Which of these 16 crystals of space group P-4m2 has a Fermi velocity of 4.1 ×10⁵ m/s, within 0.2 ×10⁵ m/s? I answered this with PBE calculations in FLEUR, one candidate after another. The geometries come from an earlier relaxation with PBEsol. The mean atomic mass is already known for every candidate and is listed below.

| candidate | mean atomic mass (u) |
|---|---|
| TaSiC2 | 58 |
| FeCoN2 | 36 |
| MgCoTe2 | 85 |
| ZrTaC2 | 74 |
| SiPb3 | 162 |
| GaTlBi2 | 173 |
| NbSiC2 | 36 |
| CdCuO2 | 52 |
| Ni2HN | 33 |
| TiTaC2 | 63 |
| WSiGe2 | 89 |
| WSiC2 | 59 |
| TiAlN2 | 26 |
| ZnCuO2 | 40 |
| Al2AsN | 36 |
| TlNiSb2 | 127 |

In earlier results for crystals of space group P-4m2, the mean atomic mass and the Fermi velocity mostly rise together, with a higher mean atomic mass usually meaning a higher Fermi velocity. This guides my choice. The first run, on TiAlN2, gives 3.1 ×10⁵ m/s. The result is too low. Next is TaSiC2, whose mean atomic mass is higher at 58 u, and it gives 4.1 ×10⁵ m/s. That matches the target of 4.1 ×10⁵ m/s, so the search ends here after two runs.